# Finding a target density among crystals of space group Cmmm that contain nitrogen

We have 11 crystals of space group Cmmm that contain nitrogen. We want one whose density is 5.6 g/cm³, give or take 0.3 g/cm³. The density comes from PET-MAD-S 1.6 calculations in UPET, one crystal after another. Each candidate has a known mean atomic mass, as follows:

| candidate | mean atomic mass (u) |
|---|---|
| Nb2CN | 53.0 |
| Sc4GaInN6 | 37.4 |
| Hf3NbN4 | 85.6 |
| Zr4CN3 | 52.4 |
| ZrTiN2 | 41.8 |
| Hf3TiN4 | 79.9 |
| Nb4CN3 | 53.2 |
| Sc5InN6 | 35.3 |
| ZrHf2TiN4 | 69.0 |
| Ti4CN | 36.2 |
| Hf3Nb2WN6 | 82.4 |

In crystals of space group Cmmm that contain nitrogen, mean atomic mass and density mostly rise together: a higher mean atomic mass goes with a higher density. Earlier results show this, and we use it here. We calculate Hf3Nb2WN6 first. It gives 12.3 g/cm³. Since the result is too high, we choose a crystal with a lower mean atomic mass. This is Sc4GaInN6, at 37.4 u. Its result is 5.5 g/cm³. That matches the target. The search stops here.